We want to find the pressure that brings the lattice parameter c of Ge5Te3Se2 (R-3m) to 50.201 Å, give or take 0.030 Å, using r2SCAN in VASP. Runs can be done at 0, 0.5, 1, 1.5 and 2 GPa, but not at any setting in between or beyond.

A first calculation at 2 GPa yields 49.789 Å. So far the value is too low. Since pressure usually shortens the lattice parameters, the next setting to try is 1 GPa, which gives 50.069 Å. A straight line through the last two runs reaches the target at about 0.53 GPa. The nearest available setting is 0.5 GPa, which gives 50.209 Å. That falls close enough to 50.201 Å, and the search is done.